Which of 12 crystals that contain aluminium has a band gap of 5.7 eV, within 0.2 eV? Band gap is calculated for one candidate at a time with PBE+D3(BJ) in GPAW. All structures had been relaxed beforehand using PBEsol. Mean atomic mass is already known for each candidate:

| candidate | mean atomic mass (u) |
|---|---|
| AlGa2In3N6 (P31m) | 50 |
| AlGa2InSbAs3 (Pm) | 78 |
| AlGa3BiSb3 (Pmm2) | 101 |
| Al2GeSnO6 (R3) | 34 |
| AlPO4 (P3_221) | 20 |
| AlGa2Sb3 (I-4m2) | 89 |
| Al4InSb2As3 (Cm) | 69 |
| Al2O3 (Pbcn) | 20 |
| Al5In3O12 (P1) | 34 |
| InAlN2 (P3m1) | 42 |
| Al4GaP5 (Cm) | 33 |
| AlGa2N3 (Imm2) | 35 |

In earlier results for crystals that contain aluminium, mean atomic mass and band gap mostly move in opposite directions: a higher mean atomic mass means a smaller band gap. This informs which candidate is tried. The search starts with AlGa2Sb3, which gives 0.4 eV. Too low. Next candidate with a lower mean atomic mass: AlPO4 (20 u), result 5.8 eV. This is the crystal being searched for, and the search ends.